The share of F replaced by H at which CaF2 (fluorite) has the wanted refractive index at 589 nm

Goal: find the share of F replaced by H at which CaF2 (fluorite) has a refractive index at 589 nm of 2.207 (±0.030). All runs used PBEsol in VASP 6.6.1. Runs are only available at 0, 37.5, 50, 87.5 and 100 %.

The first run, at 37.5 %, gives 1.725.
Too low, but one run can't show which way to move. A second run at 0 %: 1.541.
That made it worse, so the next run is at 50 % on the other side, giving 1.783.
That moved the right way but too little. At 87.5 % I get 2.087.
Right direction, but not far enough, so next is 100 %: 2.211.
This is within the tolerance, and the search is done.
An interpolation between the runs puts exactly 2.207 at about 99.6 %.